# Which of the crystals of three elements has the wanted effective electron mass

This search looks among 12 crystals of three elements for one with an effective electron mass of 0.08 mₑ, within 0.02 mₑ. Candidates are calculated one by one with PBE+D3 in GPAW 26.7.0. The structures used here were relaxed with PBEsol before these calculations were made. The table below shows the band gap for each candidate. The values come from earlier calculations.

```
candidate,band gap (eV)
Cd4SeS3 (P3m1),0.8
Cd4SeS3 (Pm),1.0
GeSn3O8 (C2/m),1.0
Ca2SbCl (P3m1),1.4
In3AsP2 (Cmc2_1),0.4
In4AsP3 (P3m1),0.4
Si3N2O3 (Cmc2_1),3.2
In4AsP3 (Cm),0.4
Ca3AsCl3 (Pm-3m),1.8
Si3GeO8 (C2),4.9
Ge3N2O3 (Cmc2_1),1.4
Cd4Te3S (Cm),0.5
```

We choose candidates using a trend in earlier results for crystals of three elements. In these, the effective electron mass is mostly larger when the band gap is larger.

First, Ge3N2O3 is calculated. The result is 0.20 mₑ. This is too high, so the next candidate has a smaller band gap: Cd4Te3S, with 0.5 eV. It gives 0.07 mₑ. This crystal is the one we looked for. The search ends here.